# Finding the biaxial strain in the (0001) plane that gives V3Al3N8 (R-3m) a chosen mean nearest-neighbour distance

At which biaxial strain in the (0001) plane does the mean nearest-neighbour distance of V3Al3N8 (R-3m) reach 1.826 Å, within 0.002 Å? Calculations with PET-MAD-S 1.6+D3(BJ) in UPET answer this. The choice is limited to -4.5, -3, -1.5 and 0 %, since runs are possible only there.

Starting at 0 %, the value is 1.860 Å. So far the result is too high, and stretching a crystal usually moves its atoms apart. The search therefore continues with -3 %, giving 1.839 Å. A straight line through the last two runs reaches the target at about -4.9 %. The nearest available setting, -4.5 %, gives 1.827 Å. The search therefore ends, since the result is within the tolerance.

The complete set of runs, in chronological order, is given in the table.

| strain (%) | mean nearest-neighbour distance (Å) |
|---|---|
| 0 | 1.860 |
| -3 | 1.839 |
| -4.5 | 1.827 |